The question is which pressure brings the density of AlAs (zinc blende) to 3.639 g/cm³, within 0.005 g/cm³. Calculations with rVV10 in Quantum ESPRESSO answer it. Runs are available only at 0, 0.5, 1, 1.5 and 2 GPa.

Run 1 at 0 GPa yields 3.539 g/cm³.

Current result: too low. Because pressure raises the density, the search moves to 0.5 GPa. Result: 3.565 g/cm³.

By a linear estimate the target lies at about 1.92 GPa. The next run is at the nearest available setting, 2 GPa: 3.642 g/cm³.

This meets the target of 3.639 g/cm³ within tolerance, so no further runs are needed.